Finding the biaxial strain in the (0001) plane that gives Ti3Nb3Al2C4 (P3m1) the wanted volume per atom

This part looks for the biaxial strain in the (0001) plane that gives Ti3Nb3Al2C4 (P3m1) a volume per atom of 12.813 Å³, within 0.010 Å³. All runs use PBEsol in VASP. Calculations are only available at the following settings: 0, +0.5, +1 and +1.5 %.

The starting point is 0 %, with a result of 12.735 Å³. The value so far is too low. Since stretching a crystal usually gives it more volume, the next setting to try is +0.5 %, which gave 12.815 Å³.

That falls within the tolerance, which finishes the search after two runs. Between the runs, an interpolation puts exactly 12.813 Å³ at roughly +0.488 %.